This search asks at which biaxial strain in the (11-20) plane the density of AlInO3 (R32) reaches 5.86 g/cm³, within 0.01 g/cm³. MACE-MPA-0 calculations in MACE 0.3.16 answer it. For this question, the data set offers runs at -2.25, -1.5, -0.75 and 0 % and nowhere else.

The search begins at -2.25 %, which gives 5.97 g/cm³. Because the value is too high and stretching a crystal usually lowers its density, the search chooses -1.5 % next. That run returns 5.92 g/cm³.

Drawing a straight line through the last two results, we expect the target at about -0.60 %. The run at -0.75 %, the nearest option, yields 5.86 g/cm³. The result is close enough to the target, and no further run is needed.

The table below lists every run described above, in the order we made them.

```
strain (%)  density (g/cm³)
-2.25                  5.97
-1.5                   5.92
-0.75                  5.86
```